10 crystals that contain gallium are candidates. Target bulk modulus: 25.9 GPa, within 0.3 GPa. Each is calculated in turn with r2SCAN+D3(BJ) in GPAW. Formation energy for each candidate, from earlier calculations:

| candidate | structure | formation energy (eV/atom) |
|---|---|---|
| Ga2TeSe | P3m1 | -0.5281 |
| AlGaIn2Te4 | P3m1 | -0.4310 |
| Ga4Te3S | Cm | -0.4927 |
| Ga4TeSe3 | Pm | -0.6066 |
| GaInS2 | P-6m2 | -0.7754 |
| GaSe | R3m | -0.6885 |
| Ga4Te3Se | Pm | -0.4770 |
| Ga2TeSe | Pm | -0.5429 |
| Ga4TeSe2S | Cm | -0.6304 |
| Ga2TeSe | P6_3mc | -0.5276 |

Among crystals that contain gallium, a higher formation energy has mostly gone with a lower bulk modulus in earlier results. The choice follows this.

Start with AlGaIn2Te4. Its bulk modulus is 23.9 GPa. The value lies below the target, and a candidate with a lower formation energy is taken: Ga4Te3S (-0.4927 eV/atom), which gives 26.1 GPa. This crystal lies within tolerance of the target, and the search is complete.